# Finding the biaxial strain in the (001) plane that gives SiCO4 (P2_1) the wanted minimum direct gap

So here's the problem: for SiCO4 (P2_1), what biaxial strain in the (001) plane gives a minimum direct gap of 6.14 eV, to within 0.02 eV? We'll work it out with PBEsol calculations in VASP. We can only run the calculation at a fixed set of settings, namely -2.4, -1.2, 0, +1.2 and +2.4 %.

So first we try −1.2 %. That gives 6.31 eV. That's over the target, and a single run doesn't show the direction. So we try 0 %, and that gives 6.25 eV.

A straight line through the last two results hits the target at roughly +2.2 %. The nearest setting to that is +2.4 %, which gives 5.91 eV. Using a straight line through the two latest runs, we'd expect the target at about +0.8 %. We run the nearest setting, +1.2 %, and get 6.13 eV. This is close enough to the target of 6.14 eV, and we can stop.